Selection of a crystal with a given density from a set of crystals that contain bismuth

A density of 16.830 g/cm³, within 0.200 g/cm³, is sought among 9 crystals that contain bismuth. For this purpose, the candidates are calculated individually with CP2K 2026.2 at the PBE+D3 level. For all candidates, the mean atomic mass is available beforehand. The values are listed below.

| candidate | structure | mean atomic mass (u) |
|---|---|---|
| Au5Bi | R32 | 199.0 |
| Rb6BiAs | P4/mmm | 99.6 |
| AlInBiP | P3m1 | 95.4 |
| CuBiS2 | Amm2 | 84.2 |
| BaSrHgBi2 | Ima2 | 168.7 |
| Ga2BiN3 | Imm2 | 65.1 |
| K3Bi | Fm-3m | 81.6 |
| Cu3BiP2Cl2 | Fmm2 | 66.6 |
| CsBi2 | cubic Laves | 183.6 |

In earlier results for crystals that contain bismuth, the mean atomic mass and the density mostly increase together. This relation, limited to crystals that contain bismuth, served as a guide in the search.

The search is started with CsBi2, which gives 7.765 g/cm³.

As the value falls short of the target, a candidate with a higher mean atomic mass is chosen, namely Au5Bi (199.0 u), which yields 16.864 g/cm³.

As this value lies within the tolerance of the target, the search among the crystals was concluded with this candidate.